Search for a target mean nearest-neighbour distance among crystals of space group Pm

A crystal with a mean nearest-neighbour distance of 2.8584 Å within 0.0200 Å is sought among 9 crystals of space group Pm. The calculations, performed one candidate at a time, employ r2SCAN in VASP.

Known values of mean atomic mass for the candidates are given below.

```json
[
  {"candidate": "MgZnCd2Se4", "mean atomic mass (u)": 78.80},
  {"candidate": "YScIn2N4", "mean atomic mass (u)": 52.44},
  {"candidate": "Al7Co4NiPt2", "mean atomic mass (u)": 62.39},
  {"candidate": "Ga3In5Sb5P3", "mean atomic mass (u)": 92.81},
  {"candidate": "Al4SeS3", "mean atomic mass (u)": 35.38},
  {"candidate": "Y4AlGaSb6", "mean atomic mass (u)": 98.57},
  {"candidate": "CoPd3Si3Ge", "mean atomic mass (u)": 66.88},
  {"candidate": "Ag2PdSn", "mean atomic mass (u)": 110.22},
  {"candidate": "AlGa2In5Sb5P3", "mean atomic mass (u)": 90.14}
]
```

Earlier results for crystals of space group Pm show that those with a higher mean atomic mass mostly also have a larger mean nearest-neighbour distance. This tendency guides the choice of candidates.

The search starts with AlGa2In5Sb5P3, which gives 2.5745 Å. The result being too low, the search proceeds to Ag2PdSn, whose mean atomic mass of 110.22 u is higher. It returns 2.8559 Å. Accordingly, this is the crystal in question, and the search ends here.